Using MACE-MPA-0+D3(BJ) in MACE 0.3.16, candidates from 10 crystals that contain potassium are calculated one after another to find a shear modulus of 79 GPa, within 3 GPa.

Listed below is the formation energy of every candidate, as obtained in earlier calculations.

| candidate | structure | formation energy (eV/atom) |
|---|---|---|
| KHf2BiO6 | Amm2 | -2.9284 |
| K2PtIBr3 | Amm2 | -1.3030 |
| K5NaSb2O8 | P2 | -1.8039 |
| KNaLi2Te2 | Pccm | -1.0658 |
| K2Hg2SbP | P-6m2 | -0.2722 |
| KNaTa2O6 | R3 | -2.8163 |
| KYSi2O6 | I-42m | -2.8614 |
| K2PtI3Br | Amm2 | -1.1997 |
| KNaNbBiO6 | F-43m | -1.9494 |
| RbK5I6 | C2/m | -1.7773 |

Guiding the choice is a trend seen in earlier results for crystals that contain potassium, where a higher formation energy mostly goes with a lower shear modulus.

For KYSi2O6, the first candidate, the shear modulus comes out as 161 GPa. This is too high, so a crystal with a higher formation energy is next: K2PtIBr3, with -1.3030 eV/atom. It gives 7 GPa. The last two results, joined by a straight line, point to a formation energy near -2.0316 eV/atom. Next is KNaNbBiO6, whose formation energy of -1.9494 eV/atom is closest, and it gives 77 GPa. That value lies close enough to 79 GPa, and this crystal ends the search after three runs.